The task is to find the biaxial strain in the (001) plane at which IrGe (Pnma) has a strain normal to the plane of −1.15 %, within 0.10 %. For this, calculations are made with TPSS in VASP 6.6.1. Runs are restricted to a fixed set of settings, namely -1, -0.5, +0.5 and +1 %.

To begin with, a calculation is made at −0.5 %. It gives 0.58 %.
The result obtained so far is too high. This can be corrected by using the fact that a crystal that is stretched in a plane usually gets thinner across it. On that basis +0.5 % is chosen, giving −0.60 %.
From the last two runs, a straight line gives about +0.97 % for the target. The closest available setting, +1 %, is chosen, and −1.19 % is found.
The required accuracy has been reached, and the search is finished with three runs.